Among 9 films that contain silicon, we want one whose ionisation energy comes to 5.21 eV, within 0.10 eV. The calculations use PBEsol in Quantum ESPRESSO, one candidate at a time. The table below lists the band gap for each candidate, taken from earlier calculations.

| candidate | crystal structure | film | band gap (eV) |
|---|---|---|---|
| Cs2SiF6(110) | Fm-3m | 9.4 Å | 6.5 |
| Si2N2O(110) | Cmc2_1 | 18.8 Å | 3.8 |
| Si2Ge(010) | Imma | 5.8 Å, H-capped | 1.3 |
| La2CuAgSi2(11-20) | P-6m2 | 4.2 Å | 0.1 |
| Si3GeSn2(100) | I-4m2 | 4.1 Å, H-capped | 1.4 |
| SiO2(100) | P4_12_12 | 7.6 Å | 5.6 |
| Si3Sn(100) | P2/m | 22.8 Å, H-capped | 0.2 |
| Si2GeC(010) | Cm | 3.4 Å | 0.8 |
| SiGeSn2(11-20) | R3m | 4.3 Å, H-capped | 1.7 |

For films that contain silicon, a larger band gap mostly goes with a higher ionisation energy, as earlier results show. That helps us decide which candidate to try. The first candidate is Si2Ge(010), which gives 4.55 eV. Too low. So we look for a larger band gap and choose SiGeSn2(11-20), at 1.7 eV. Its result is 4.91 eV. Since the result is too low, the next candidate should have a larger band gap. We take SiO2(100) (5.6 eV) and get 8.01 eV. That is too high, so next we try a crystal with a smaller band gap: Si2N2O(110), whose band gap is 3.8 eV. It gives 6.77 eV. Here the search comes to an end without a hit. To see why, look at the range: based on what we have computed and the rule behind the search, the band gap should sit between 1.7 eV and 3.8 eV. Every candidate still left lies outside it. Of the crystals we did compute, SiGeSn2(11-20) came closest, with 4.91 eV.